## Which strain along [001] under uniaxial stress brings the uniaxial stress of NiGe (Pnma) to a set value?

At which strain along [001] under uniaxial stress does the uniaxial stress of NiGe (Pnma) reach -2.9 GPa, within 0.3 GPa? You answer this with HSEsol calculations in the unnamed plane-wave code. Only the settings -2, -1, +1 and +2 % are available for runs.

Run one uses +2 % and returns 2.8 GPa.

The current value is too high. From physics we know that more stretching needs more tensile stress, so +1 % is the sensible next choice. It yields 1.3 GPa.

The last two runs, joined by a straight line, suggest about -1.8 %. The closest available choice is -2 %, and it yields -2.9 GPa.

That meets the target within the tolerance. The search ends here, after three runs.

All runs from the steps above appear in the next table, in the order in which they were made.

```
strain (%)  uniaxial stress (GPa)
2                             2.8
1                             1.3
-2                           -2.9
```